I search for the thickness of a film with (111) faces at which the mean nearest-neighbour distance of Au (bcc) comes to 2.796 Å, accepting a deviation of 0.002 Å. Each run is a PBE calculation in Quantum ESPRESSO. Only the following settings can be computed: 4.8, 8.6, 12.4 and 16.2 Å.

Starting at 12.4 Å, I get 2.770 Å. This is too low, and one run does not tell me which way to go, so I try 4.8 Å. It gives 2.763 Å. Since the last step went the wrong way, I reverse and calculate at 16.2 Å. The result is 2.795 Å. This satisfies the tolerance, so no further run is needed.